Objective: the thickness of a film with (010) faces at which ZrHf3CN (Amm2) has a work function of 3.48 eV, to within 0.01 eV. Method: PBEsol as implemented in GPAW. Calculations are available only at the following settings: 3.8, 7.5, 11.3 and 15.1 Å.

An initial run at 11.3 Å gives 3.46 eV. Too low. To determine the trend, a second run is made at 15.1 Å, yielding 3.45 eV. The last step moved away from the target. The next run, on the other side, at 7.5 Å, gives 3.48 eV. This lies within the tolerance, and the search ends.